## Candidates among crystals that contain vanadium for a specified mean nearest-neighbour distance

The aim is to find, among 12 crystals that contain vanadium, a crystal with a mean nearest-neighbour distance of 2.020 Å, to within 0.030 Å. Each candidate is calculated in turn with PET-OMat-S in UPET. Each candidate's mean atomic mass is known in advance. The table gives it.

| candidate | structure | mean atomic mass (u) |
|---|---|---|
| VAlHN2 | P-6m2 | 21.39 |
| VCr5Co4 | P4/mmm | 54.67 |
| VGeN2F2 | Pm | 31.60 |
| Sr2VSbO6 | Pm | 44.39 |
| VPt3 | I4/mmm | 159.05 |
| Nd2VZnO6 | P4/mmm | 50.08 |
| TaV2Mn3Sn2 | Amm2 | 85.63 |
| Ta3V2CrC6 | C2/m | 64.07 |
| Sr2VSbO6 | Amm2 | 44.39 |
| Nb4V2C3N3 | P3m1 | 45.96 |
| VSi5C6 | P-4m2 | 21.95 |
| TiVO4 | Cmmm | 27.13 |

Guide for the choice: in earlier results for crystals that contain vanadium, crystals with a higher mean atomic mass have mostly had a larger mean nearest-neighbour distance.

Starting with Nb4V2C3N3, I obtain 2.156 Å.

Above the target, so the next candidate should have a lower mean atomic mass. TiVO4, at 27.13 u, gives 1.961 Å.

Drawing a straight line through the last two points, I expect the target at a mean atomic mass of roughly 32.83 u. I pick VGeN2F2 (31.60 u) and get 1.896 Å.

The result of VGeN2F2 moved away from the target, against the rule of thumb, so the mean atomic mass is not all that counts. Since the value falls short, I move to a higher mean atomic mass and choose Sr2VSbO6 (Pm) (44.39 u). The result is 2.019 Å.

It matches the target of 2.020 Å, and I stop after four runs.